**Matching a wanted mean nearest-neighbour distance for TaVS5 (I4mm) by adjusting the pressure**

The task is to find the pressure that puts the mean nearest-neighbour distance of TaVS5 (I4mm) at 2.2122 Å, with a tolerance of 0.0020 Å. We calculate with PET-OMAD-S, using UPET. The available settings are 0, 1, 2, 3 and 4 GPa. There are no runs at any other setting.

Starting point: 1 GPa, which gives 2.1999 Å. We know that pressure usually brings the atoms closer together. With the current value too low, that points to 0 GPa, and the run there gives 2.2128 Å. That is within the tolerance, so the search stops here.